## Among crystals that contain copper: finding a crystal with a given effective electron mass

The task was to find a crystal with an effective electron mass of 0.271 mₑ, within 0.010 mₑ, among 8 crystals that contain copper. Calculations used GFN1-xTB in tblite 0.8.0, one crystal after another.

The minimum direct gap of every candidate was already known from earlier calculations. Here they are.

| candidate | minimum direct gap (eV) |
|---|---|
| CuAg3Br2Cl2 (R-3m) | 1.2 |
| CuAg3Br4 (R-3m) | 1.3 |
| Cu2HgI4 (I-42m) | 2.9 |
| CuAgBr2 (R3m) | 2.1 |
| CuAgBr2 (P3m1) | 2.1 |
| CuAgCl2 (R3m) | 1.7 |
| Cu2HgBr4 (I-42m) | 2.5 |
| CuAg3I4 (P-43m) | 2.7 |

For crystals that contain copper, earlier data linked minimum direct gap and effective electron mass. A larger minimum direct gap mostly came with a smaller effective electron mass. That guided which candidate we tried. CuAgBr2 (R3m) was calculated first. The effective electron mass was 0.515 mₑ. Above the target. A crystal with a larger minimum direct gap was needed. We took Cu2HgI4 (2.9 eV), which gave 0.232 mₑ. Fitting a straight line to the last two results gave a minimum direct gap of about 2.8 eV. The next run was on CuAg3I4, with 2.7 eV. The value was 0.301 mₑ. The target window for minimum direct gap was set at 2.7 eV to 2.9 eV. It followed from the earlier results and the rule that guided the search. No candidate left untried had a minimum direct gap inside it. The nearest value was CuAg3I4's, 0.301 mₑ. The search ended there.